### Minimum direct gap of GaSb (wurtzite) as a function of strain along [0001] under uniaxial stress

The question is which strain along [0001] under uniaxial stress gives GaSb (wurtzite) a minimum direct gap of 0.19 eV, allowing 0.01 eV. It is settled by r2SCAN calculations in GPAW. Structural relaxation preceded these calculations and was done with PBE. Of all possible settings, only -1.5, -1, -0.5 and 0 % are covered by calculations.

Starting at 0 % yields 0.15 eV. Too low a value at the very first setting, which lies at one end of the range, leaves settings on one side only. Of these, -1 % is tried next and gives 0.22 eV. The last two runs, joined by a straight line, point to roughly -0.57 %. -0.5 % is the closest setting available and yields 0.19 eV. With that, the result lies within the tolerance, and the search stops after three runs.